Which share of Y replaced by In brings the density of Y2O3 (P2_1/m) to 7.01 g/cm³, give or take 0.10 g/cm³? The answer comes from r2SCAN calculations in VASP. The data set covers 0, 12.5, 50, 75 and 100 % and no intermediate settings.

The first run, at 0 %, gives 5.47 g/cm³. Starting from an end of the range produced a value that was too low, so all remaining candidates lie on one side. Next in line is 12.5 %, with a result of 5.68 g/cm³.

Following a straight line through the last two points, the target should be reached near 92 %. At 100 %, the closest available setting, the result is 7.57 g/cm³. By a linear estimate from the last two runs, the target lies at about 74 %. Running at 75 %, the nearest available setting, gives 7.00 g/cm³. Since this lies within the tolerance of the target, no further runs are needed.